Target density for La2TaNbO8 (C2): search over biaxial strain in the (100) plane

Goal: a density of 6.847 g/cm³ for La2TaNbO8 (C2), within 0.009 g/cm³, by varying the biaxial strain in the (100) plane. All runs use PET-OMat-S+D3(BJ) in UPET. Only the settings -2.25, -1.5, -0.75 and 0 % are available for runs.

The search starts at −2.25 % with a result of 6.973 g/cm³.

So far the value is too high. Given that stretching a crystal usually lowers its density, −0.75 % is run next and produces 6.849 g/cm³.

This is within the tolerance, so the search ends.